# Finding the biaxial strain in the (0001) plane that gives Ge (P6_3/mmc) a chosen strain normal to the plane

Task: find the biaxial strain in the (0001) plane that brings the strain normal to the plane of Ge (P6_3/mmc) to −0.806 %. The result may deviate by 0.080 %. We compute with RPBE in VASP 6.6.1. Only the following settings can be computed: -2.4, -1.2, +1.2 and +2.4 %.

At −2.4 %, the first run yields 0.733 %. The value so far is too high. We know that a crystal that is stretched in a plane usually gets thinner across it. The next setting is therefore −1.2 %. It gives 0.383 %. A linear estimate puts the target at about +2.9 %. The closest setting we can use is +2.4 %. This yields −0.793 %. This matches the target of −0.806 % within the tolerance. The search ends after three runs.